Films with (010) faces that contain sulfur with a given ionisation energy

Which of 12 films with (010) faces that contain sulfur has an ionisation energy of 5.8 eV, within 0.1 eV? The ionisation energy is calculated for one candidate at a time with r2SCAN in VASP 6.6.1. From earlier calculations, the candidates have the following band gaps.

| candidate | crystal structure | film | band gap (eV) |
|---|---|---|---|
| KCSN(010) | Pbcm | 16.4 Å | 4.6 |
| ZnAsS(010) | Pnma | 7.4 Å | 0.5 |
| Cd3SeS2(010) | Imm2 | 6.3 Å | 1.9 |
| InAgS2(010) | Pna2_1 | 8.2 Å | 1.6 |
| ZnCd2Hg3Te3S3(010) | Cm | 13.0 Å | 0.8 |
| Cu2SiSeS2(010) | Imm2 | 11.0 Å | 0.6 |
| MgPbS2(010) | Pmmn | 11.4 Å | 1.9 |
| Cu2SnS3(010) | Cc | 11.6 Å | 0.3 |
| Cd4PbS5(010) | C2/m | 3.9 Å | 2.2 |
| K4HfCS6(010) | Imm2 | 11.3 Å | 2.1 |
| SnPb4Te2S3(010) | I4mm | 9.3 Å | 0.6 |
| Sn2Pb3S5(010) | C2/m | 5.8 Å | 1.8 |

The choice is guided by earlier results for films with (010) faces that contain sulfur, in which the ionisation energy is mostly higher where the band gap is larger.

The first candidate, Sn2Pb3S5(010), gives an ionisation energy of 4.5 eV. Too low, so the search turns to a larger band gap, choosing KCSN(010) (4.6 eV), which gives 6.2 eV. The value is too high. Cd4PbS5(010) is calculated next, because its band gap of 2.2 eV is smaller. The result is 5.8 eV. This crystal meets the criterion, and the search concludes after three runs.